Which of 13 crystals of three elements has a minimum direct gap of 6.6 eV, within a tolerance of 0.2 eV? To answer this, the minimum direct gap of individual candidates is calculated in turn with PBE0@PBE in GPAW 26.7.0. The calculations were performed on crystal structures that had first been relaxed with PBE.

The mean atomic mass of each candidate is already known and is listed in the following table.

```
candidate                  mean atomic mass (u)
Sb2Te2Se (Cm)                               116
MgCd3Te4 (P3m1)                             109
Mg3CdS4 (P3m1)                               39
HfSnO4 (P2_1/m)                              60
NaBiO2 (R-3m)                                66
RbClO4 (F-43m)                               31
Ta2Cd2O7 (Fd-3m)                             64
KLuS2 (R-3m)                                 70
SiGeO4 (Fmmm)                                27
CsClO4 (F-43m)                               39
SiGe5N8 (Pm)                                 36
NaInBr4 (R-3m)                               76
HfPbO3 (cubic perovskite)                    87
```

Among crystals of three elements, a higher mean atomic mass has generally been found to accompany a smaller minimum direct gap in earlier results. The selection of candidates is guided accordingly.

As the first candidate, Sb2Te2Se is calculated, yielding a minimum direct gap of 0.8 eV.

To raise the result, a candidate with a lower mean atomic mass is selected, namely SiGe5N8 (36 u). It yields 4.4 eV.

This value is too low, so a crystal with a lower mean atomic mass is considered next: SiGeO4, whose mean atomic mass is 27 u. It gives 6.6 eV.

As this value is within the tolerance of the target, the search is concluded, and this crystal is the one sought.